# Looking through crystals of space group I4mm for the required density of states near the Fermi level

The task is to find, among 11 crystals of space group I4mm, a crystal whose density of states near the Fermi level is 0.187 states/eV per atom to within 0.020 states/eV per atom. Each candidate is calculated separately using CP2K with PBEsol.

I start from earlier calculations, which give the volume per atom for every candidate:

```
candidate,volume per atom (Å³)
BaIn2AgIr,24.819
TaVS5,31.015
TiWSe5,37.128
HfWSe5,39.759
VSiGe,13.674
MoSiGe,14.356
CeCuPbO4,14.363
SrPtSi3,18.287
WSnSe5,46.234
ZrWSe5,40.507
CoNiRuSi6,13.473
```

To choose the next candidate, I relied on earlier results for crystals of space group I4mm: in these, a larger volume per atom mostly comes with a higher density of states near the Fermi level.

1. The first candidate is ZrWSe5, with a density of states near the Fermi level of 0.562 states/eV per atom.
2. Since the result is too high, I moved to CeCuPbO4, whose volume per atom is smaller at 14.363 Å³. The result is 0.122 states/eV per atom.
3. Drawing a straight line through the two latest results suggests a volume per atom of roughly 18.225 Å³. The closest remaining crystal is SrPtSi3, at 18.287 Å³, which yields 0.286 states/eV per atom.

The search ends here without a match. Going by my results and the rule that guided the search, the wanted crystal should have a volume per atom from 14.363 Å³ to 18.287 Å³. None of the untried candidates lies in that interval. The nearest I came was 0.122 states/eV per atom, for CeCuPbO4.